The task is to find the thickness of a film with (110) faces at which SrCaTe2 (P4/mmm) has a minimum direct gap of 2.223 eV, within 0.006 eV. For this, calculations are made with r2SCAN in the unnamed plane-wave code. Runs are restricted to a fixed set of settings, namely 9.7, 12.9, 16.2 and 19.4 Å.

The search is started at 19.4 Å, where 2.153 eV is obtained.

The search was started at an extreme setting, and the result came out too low. Only one direction is left open. With 12.9 Å, the next run yields 2.225 eV. The result is close enough to the target, 2.223 eV, and no further runs are needed. In total, two runs were made.